# Finding the share of Sn replaced by Ti that gives SiSnS4 (P-4m2) a chosen lattice parameter a

This section finds the share of Sn replaced by Ti at which SiSnS4 (P-4m2) has a lattice parameter a of 3.4313 Å, within 0.0050 Å. The runs use PBE+D3(BJ) in the unnamed code. Values can be obtained at 0, 25, 50, 75 and 100 %, but not in between.

A first run is made at 0 %. The result is 3.5351 Å. Too high a result at the end of the range leaves only one direction open. The first run gave such a result. The next run therefore uses 25 %. It yields 3.5065 Å. A straight line through the last two points crosses the target at about 91 %. The run at 100 %, the nearest setting, gives 3.4346 Å. This lies close enough to the target of 3.4313 Å. The search stops after three runs.